The aim is to find the pressure at which the band gap of Al2GaInO6 (R3) reaches 3.00 eV, to within 0.01 eV. This is answered with BLYP+D3 calculations in SIESTA 5.4.2. Runs may be carried out at 0, 2, 4 and 6 GPa, and at no other settings.

Run one is made at 2 GPa and gives 2.91 eV. This is below the target, and a single run does not show which way to move, so a second run is made at 0 GPa. It gives 2.82 eV. A straight line through the last two runs reaches the target at about 4.0 GPa. The nearest available setting is 4 GPa, which gives 3.00 eV. This is within tolerance of the target, so the search ends here.